Finding a crystal with a chosen ionisation energy among films with (11-20) faces

This part records a search among 12 films with (11-20) faces for an ionisation energy of 4.920 eV, within 0.050 eV. Each candidate was calculated on its own with PBE+D3 in GPAW. The structures used here had already been relaxed with PBE.

The table below lists the band gap of each candidate, taken from earlier calculations.

| candidate | crystal structure | film | band gap (eV) |
|---|---|---|---|
| GePb3C2(11-20) | P3m1 | 4.0 Å | 0.5 |
| Ga2SbP(11-20) | – | 8 Å, Sb at the surface | 1.3 |
| MgZnSe2(11-20) | P3m1 | 8.3 Å | 2.4 |
| Hg2PBr(11-20) | R3m | 8.7 Å | 1.3 |
| AlGaSbAs(11-20) | P3m1 | 8.5 Å | 1.2 |
| CuAgCl2(11-20) | P3m1 | 7.9 Å | 1.4 |
| GaP(11-20) | – | 8 Å, P at the surface | 1.8 |
| GaInAsN(11-20) | P3m1 | 7.4 Å | 0.3 |
| Cd2TeSe(11-20) | P3m1 | 6.8 Å | 1.6 |
| LiCuCl2(11-20) | P3m1 | 5.8 Å | 2.5 |
| GaInAsP(11-20) | P3m1 | 8.3 Å | 1.4 |
| Sr2IBrCl2(11-20) | R3m | 9.6 Å | 3.8 |

In my earlier results for films with (11-20) faces, those with a larger band gap mostly also have a higher ionisation energy. I used this to guide the choice, but only within films with (11-20) faces.

I calculated MgZnSe2(11-20) first. The result was 6.048 eV. The value lies above the target, so I went on to GaInAsN(11-20), whose band gap is smaller (0.3 eV). It gave 4.709 eV. From a linear estimate through the last two results, the target lies near a band gap of 0.6 eV. The closest remaining candidate is GePb3C2(11-20), at 0.5 eV. It gave 4.506 eV. Against the rule of thumb, GePb3C2(11-20) took the value further from the target. The band gap evidently does not decide everything, but I continued the search. To bring the value up, I turned to a crystal with a larger band gap. That was AlGaSbAs(11-20), at 1.2 eV, which gave 4.926 eV. With this result within the tolerance, the search is over after four runs, and this is the crystal I was after.